For ZrMo2 (cubic Laves), I determine with r2SCAN calculations in VASP the strain along [110] under uniaxial stress at which the density comes to 8.53 g/cm³ within 0.01 g/cm³. The settings available to me were -1.6, -0.8, 0, +0.8 and +1.6 %, and I have no results in between.

I start at 0 % and obtain 8.58 g/cm³.
At this point my result was too high. It is known that stretching a crystal usually lowers its density, so the next setting I chose was +1.6 %, and it yielded 8.54 g/cm³.
The result agrees with 8.53 g/cm³ within the tolerance, which concluded the search. In total I made two runs.